### How the share of Lu replaced by Y can be chosen to give LuNiSb (half-Heusler) a set density

For LuNiSb (half-Heusler), we look for the share of Lu replaced by Y that brings the density to 8.20 g/cm³, allowing a deviation of 0.10 g/cm³, and we do so by running PET-OMAD-S calculations in UPET. The calculations, however, can be carried out only at 0, 25, 50, 75 and 100 %, so any answer has to come from among these settings.

Our first run is made at 25 % and returns 9.22 g/cm³. This is too high, and a single run does not tell us which way to move, so we make a second run at 50 %. It gives 8.55 g/cm³. The direction was right and the step too short, so we continue to 75 % and find 7.90 g/cm³. The search ends without a setting that hits the target. The results for the neighbouring settings 50 % and 75 % bracket 8.20 g/cm³, but neither lies within the tolerance. Interpolating linearly between them, the target would be reached at about 63 %, while the closest actual result is that of 75 %, 7.90 g/cm³.